This exercise looks for a maximum zone-centre phonon frequency without LO shift of 853.96 cm⁻¹, within 20.00 cm⁻¹, among 10 crystals that contain tin. Candidates are run one after the other with SevenNet-l3i5+D3(BJ) in SevenNet.

The following table gives the bulk modulus of the candidates, taken from earlier calculations.

| candidate | bulk modulus (GPa) |
|---|---|
| MgSn5O6 (Pmm2) | 36.4 |
| Si2GeSnO8 (Cmm2) | 231.8 |
| ZnSn2O3 (Cmm2) | 30.2 |
| WSnS4 (P-6m2) | 57.7 |
| SnSiO3 (Cm) | 64.1 |
| MgSn3O4 (Pmm2) | 35.0 |
| In2Cd3SnO8 (Cm) | 121.3 |
| PtSnS4 (P2/m) | 43.0 |
| HfSnSe3S (P3m1) | 36.7 |
| LaTaSn2O6 (C2/m) | 91.3 |

Within crystals that contain tin, earlier results show that the maximum zone-centre phonon frequency without LO shift is mostly higher when the bulk modulus is higher. Candidates are chosen with this in mind.

We start with WSnS4 and obtain a maximum zone-centre phonon frequency without LO shift of 412.38 cm⁻¹. This is too low, so the next candidate has a higher bulk modulus: Si2GeSnO8, with 231.8 GPa. It gives 860.49 cm⁻¹. The search ends with this crystal, which meets the target after two runs.